At which thickness of a film with (110) faces does the work function of Al2Ru (I4/mmm) come to 4.577 eV, within 0.006 eV? Calculations with PBEsol in VASP are used to answer this. Structures used here come from an earlier relaxation with PBE. Runs are possible at 4.5, 8.9, 13.4 and 17.8 Å only, so the answer has to be one of these settings.

The search begins at 17.8 Å, with a result of 4.464 eV.

Starting at the edge of the range produced a result that was too low. The search therefore continues on the one remaining side with 13.4 Å, for which the calculation gives 4.479 eV.

The direction was right, the distance not. At 8.9 Å, further on, the result is 4.500 eV.

The last step went the right way but not far enough, so the next run is at 4.5 Å, further on. It gives 4.576 eV.

That result lies close enough to 4.577 eV, so no further run is needed.